We look for the biaxial strain in the (001) plane that brings the volume per atom of ZnCu2O4 (I4_1/a) to 9.380 Å³ within 0.030 Å³, calculating with r2SCAN in VASP. The possible settings for a run are limited to -2.4, -1.2, 0, +1.2 and +2.4 %, so the answer has to be found among these values.

We begin at 0 %, which yields 9.703 Å³. The present result is too high, and stretching a crystal usually gives it more volume. This points to -2.4 % as the next setting. There the value comes out at 9.400 Å³. That is within the tolerance, and no further run is needed.